**The ionisation energy as a selection criterion for films that contain selenium**

Which of 11 films that contain selenium has an ionisation energy of 5.696 eV, within 0.040 eV? The ionisation energy is calculated for one candidate at a time with LDA in VASP. The structures used here had been relaxed beforehand with a different method, PBE. For each candidate, the table lists the band gap obtained in earlier calculations.

```
candidate,crystal structure,film,band gap (eV)
LiGaSe2(11-20),R3m,6.1 Å,1.3
MgZnSe2(10-10),P6_3mc,3.6 Å,2.3
Al2SeS(100),Pmn2_1,9.4 Å,1.0
ZnSe2(110),Pa-3,6.7 Å,0.6
GeSe2(110),I-42d,12.8 Å,1.4
SnPbSe2(11-20),R-3m,8.7 Å,0.8
BiSeCl(001),Pnma,15.6 Å,1.5
Bi2Sb2Te3Se3(010),Cm,8.4 Å,0.8
HgCdSe2(11-20),P3m1,6.6 Å,1.2
Sn2SeS(100),Pmn2_1,8.2 Å,0.9
ZnCdTeSe(11-20),R3m,19.7 Å,0.8
```

Among films that contain selenium, a larger band gap has mostly gone together with a higher ionisation energy in earlier results. The search uses this as a guide.

Candidate 1 is BiSeCl(001), giving 6.261 eV.

The result lies above the target, which points to a smaller band gap. The next candidate is Al2SeS(100), with 1.0 eV, and it gives 5.364 eV.

From the last two points, a straight line suggests a band gap of about 1.2 eV. Among those left, HgCdSe2(11-20) is closest at 1.2 eV. Its result is 5.946 eV.

The search ends here without a match. From the results so far and the rule that guided the search, the wanted crystal should have a band gap between 1.0 eV and 1.2 eV, but none of the untried candidates falls in that range. The closest result was that of HgCdSe2(11-20), with 5.946 eV.